**Screening films that contain silicon for a given value of work function**

Which of 8 films that contain silicon has a work function of 3.7 eV, within 0.1 eV? The work function is calculated with LDA in Quantum ESPRESSO, one candidate at a time.

The following table lists the mean nearest-neighbour distance of each candidate, taken from earlier calculations.

| candidate | crystal structure | film | mean nearest-neighbour distance (Å) |
|---|---|---|---|
| Pt2SiGe(100) | Pmn2_1 | 5.4 Å | 2.39 |
| MnFe2Si(110) | Heusler | 5.8 Å | 2.32 |
| TiSi2(001) | Fddd | 6.3 Å | 2.51 |
| LaSi(001) | Pnma | 11.9 Å | 2.74 |
| Y2Ni2SiTe(11-20) | R3m | 6.4 Å | 2.47 |
| Hf2Ti3Si5(010) | – | 10 Å, Hf at the surface | 2.61 |
| PdSi(001) | Pnma | 9.1 Å | 2.40 |
| TiSi(001) | Pnma | 12.3 Å | 2.43 |

Since earlier results for films that contain silicon show that those with a larger mean nearest-neighbour distance mostly have a smaller work function, the mean nearest-neighbour distance of each candidate offered a guide to where its work function would lie.

The search starts with Pt2SiGe(100), which gives a work function of 5.1 eV.

The result is too high. Turning to a larger mean nearest-neighbour distance, the next candidate is Hf2Ti3Si5(010) (2.61 Å), which gives 3.7 eV.

The crystal therefore meets the condition, and no further candidates need to be checked.